This search varies the biaxial strain in the (0001) plane for MnSe (NiAs type) until its minimum optical phonon frequency comes within 0.9 cm⁻¹ of 107.4 cm⁻¹. Each run uses SevenNet-l3i5 in SevenNet. Runs are possible only at 0, +1, +2 and +3 %.

We start at 0 % and get 125.8 cm⁻¹. The first run uses the setting at one end of the range and gives a value that is too high. Only settings on one side remain, so +2 % comes next. It gives 118.3 cm⁻¹. The result moves closer but still misses the target. A run further on, at +3 %, gives 107.7 cm⁻¹. With this result inside the tolerance, the search ends. It takes three runs in all.